At which pressure does the lattice parameter c of GaN (wurtzite) reach 5.1755 Å, within 0.0050 Å? This question is answered by calculations with PBE in VASP 6.6.1. The setup permits calculations at 0, 2.5, 5, 7.5 and 10 GPa, and no other values can be chosen.

At 0 GPa, the calculation yields 5.2444 Å. Because the current value is too high and pressure usually shortens the lattice parameters, the setting is moved accordingly. The run at 5 GPa gives 5.1962 Å.

According to a straight line through the last two points, the target lies at roughly 7.1 GPa. At 7.5 GPa, the nearest available setting, the value is 5.1744 Å. With this value the target of 5.1755 Å is met within the tolerance, and the search is finished.